Which of 9 germanium-doped crystals has a substitution energy of 1.14 eV, within 0.05 eV? We calculate the substitution energy with r2SCAN in VASP 6.6.1, one candidate after another. The table below collects the distance to the site's neighbours of every candidate from earlier calculations.

| candidate | crystal structure | defect | mean distance to neighbours (Å) |
|---|---|---|---|
| InBSb2 | P-4m2 | Ge-doped, cell of 32 atoms | 2.6698 |
| Ti3Al | P6_3/mmc | Ge-doped, cell of 24 atoms | 2.8359 |
| Si5SnC6 | Cm | Ge-doped, cell of 36 atoms | 2.0018 |
| CaZn2P2 | P-3m1 | Ge-doped, cell of 30 atoms | 2.4774 |
| In2O3 | R-3c | Ge-doped, cell of 30 atoms | 1.9745 |
| GaInTe2 | I4/mcm | Ge-doped, cell of 32 atoms | 2.7032 |
| Si4SnC5 | Cm | Ge-doped, cell of 30 atoms | 1.9808 |
| CaPd2Si2 | I4/mmm | Ge-doped, cell of 25 atoms | 2.5173 |
| GaAlAs2 | P2/m | Ge-doped, cell of 32 atoms | 2.4547 |

For germanium-doped crystals, earlier results link a larger distance to the site's neighbours to a mostly lower substitution energy, and the search relies on this link.

The first candidate is Ge-doped Si4SnC5, and its substitution energy comes out as 1.34 eV. The value exceeds the target, so we move to Ge-doped Si5SnC6, whose distance to the site's neighbours of 2.0018 Å is larger. It gives 1.14 eV. This crystal meets the target of 1.14 eV, and the search stops.